Goal: find the biaxial strain in the (001) plane that gives SiO2 (rutile) a band gap of 5.628 eV, to within 0.030 eV. Each run is a PBE+D3(BJ) calculation in Quantum ESPRESSO. The available settings are -1.5, 0, +1.5 and +3 %. No other settings can be run.

A first calculation at 0 % returns 5.355 eV.
That is too low. We need a second point to see the trend and choose +1.5 %. The result is 5.125 eV.
The linear estimate is about -1.8 %. We use -1.5 %, the nearest setting, and obtain 5.613 eV.
This lies within the tolerance of the target. The search took three runs.

Below is the full list of runs, in the order they were made.

<table>
<tr><th>strain (%)</th><th>band gap (eV)</th></tr>
<tr><td>0</td><td>5.355</td></tr>
<tr><td>1.5</td><td>5.125</td></tr>
<tr><td>-1.5</td><td>5.613</td></tr>
</table>